Pressure that gives Sc2AlInN4 (Pmmm) the wanted band gap

The workflow varies the pressure for Sc2AlInN4 (Pmmm). It stops when the calculated band gap is within 0.006 eV of 0.749 eV. All runs use PBEsol in Quantum ESPRESSO. The available settings are limited to 0, 5, 10, 15 and 20 GPa.

Run one uses 0 GPa. It yields 0.807 eV.

The first run used the setting at one end of the range, and its value is too high. Only settings on one side of it remain. The next run uses 5 GPa. It gives 0.781 eV.

A linear estimate from the last two runs puts the target near 11.2 GPa. The closest setting that can be used is 10 GPa. It gives 0.752 eV.

This value lies within the tolerance. The search is complete after three runs.

The table that follows gives all runs in the sequence in which they were carried out.

| pressure (GPa) | band gap (eV) |
|---|---|
| 0 | 0.807 |
| 5 | 0.781 |
| 10 | 0.752 |